This memo describes a search among 8 crystals of space group Imm2 for a crystal whose band gap is 1.321 eV, within 0.050 eV. Each candidate is calculated in turn with LDA in GPAW. The calculations were performed on crystal structures previously relaxed with PBE. Each candidate's mean atomic mass is already available and is shown in the table below.

| candidate | mean atomic mass (u) |
|---|---|
| Cd3Te2Se | 111.9 |
| Hg3Te2Se | 156.0 |
| SiGeSn2O8 | 38.8 |
| GaIn2SbAs2 | 95.2 |
| GaIn2Sb3 | 110.8 |
| Ga3As2P | 65.0 |
| Al2GaAs2P | 50.8 |
| Zn3Te2Se | 88.4 |

For crystals of space group Imm2, earlier results indicate that the band gap is mostly smaller where the mean atomic mass is higher. The choice of candidates follows this trend.

The first candidate is GaIn2SbAs2, and its band gap comes out at 0.000 eV. The result is below the target. We therefore move to a crystal with a lower mean atomic mass, namely SiGeSn2O8 (38.8 u), which gives 1.288 eV. That value is close enough to 1.321 eV, so this crystal is the one sought, found after two runs.